One at a time, 13 crystals that contain zirconium are calculated with LDA in GPAW 26.7.0 until one reaches a formation energy of -2.265 eV/atom, within 0.100 eV/atom. The candidates and their known mean atomic masses:

```
candidate              mean atomic mass (u)
Ca2ZrTiO6 (P4/mmm)                     31.5
ZrSi (rock salt)                       59.7
BaZrAg2Sb4 (P4mm)                     116.4
ZrN (rock salt)                        52.6
Zr3HfPb4S12 (Pm)                       83.3
ZrGeO4 (I-4m2)                         38.0
ZrTiSi2 (Pmc2_1)                       48.8
Zr2SiGeO8 (C2/m)                       34.3
ZrInNi4 (F-43m)                        73.5
ZrRhAs (half-Heusler)                  89.7
Sr2ZrTiO6 (Fm-3m)                      41.0
ZrTaCN (P4/mmm)                        74.5
ZrCo6Si2Ge4 (P-6m2)                    60.9
```

The choice draws on earlier results for crystals that contain zirconium: there, a higher mean atomic mass usually comes with a higher formation energy. The first run, on ZrSi, yields -0.759 eV/atom. This is too high, so the next candidate has a lower mean atomic mass: Ca2ZrTiO6, at 31.5 u. It gives -3.451 eV/atom. Linear estimate: a mean atomic mass of about 43.9 u. Nearest remaining candidate: Sr2ZrTiO6, at 41.0 u, giving -3.589 eV/atom. The value of Sr2ZrTiO6 went the wrong way, so the mean atomic mass does not settle the result on its own. The search continues. A higher mean atomic mass should raise the result, so ZrN (52.6 u) follows and gives -2.204 eV/atom. This is the crystal the search was looking for.